Of 9 indium-doped crystals, the one whose substitution energy equals 1.6 eV to within 0.1 eV is to be identified. Calculations are done singly, with PET-OMAD-S using UPET.

Earlier calculations provide the change in volume per atom for every candidate, as given in the following table.

```
candidate,crystal structure,defect,change in volume (%)
Al3Cu,P4/mmm,"In-doped, cell of 32 atoms",2.0
Si9GeC2,Cm,"In-doped, cell of 24 atoms",2.2
CdPbSe2,R-3m,"In-doped, cell of 28 atoms",-1.2
AlCo2Si2,P-3m1,"In-doped, cell of 45 atoms",1.5
MgSc6CdC2,Fm-3m,"In-doped, cell of 40 atoms",-0.4
AlGa3AsP3,Amm2,"In-doped, cell of 32 atoms",1.4
Si3Sn,R-3m,"In-doped, cell of 32 atoms",-0.1
ZnCu2GeS4,I-4,"In-doped, cell of 32 atoms",2.0
ZnPd,P4/mmm,"In-doped, cell of 32 atoms",1.8
```

Among indium-doped crystals, a larger change in volume per atom has in earlier results mostly gone with a higher substitution energy, and the selection is made accordingly.

First, In-doped Al3Cu was calculated, giving 0.7 eV. Too low. Following the rule of thumb, In-doped Si9GeC2 was chosen next for its larger change in volume per atom of 2.2 %, and it gave 1.5 eV. The result matches the target of 1.6 eV, so this is the crystal that was looked for. The search took two runs.